**Finding the biaxial strain in the (001) plane that sets the density of BaTiO3 (Amm2)**

We look for the biaxial strain in the (001) plane at which BaTiO3 (Amm2) has a density of 5.955 g/cm³, within 0.010 g/cm³. The runs use LDA in VASP 6.6.1. We can only run the calculations at 0, +1, +2 and +3 %.

First run: 0 %, giving 6.225 g/cm³. So far the result is too high. We know that stretching a crystal usually lowers its density. This points to +2 %, which gives 6.040 g/cm³. A straight line through the last two points gives about +2.9 %. The nearest available setting is +3 %. It yields 5.948 g/cm³. That is close enough to 5.955 g/cm³. The search stops after three runs.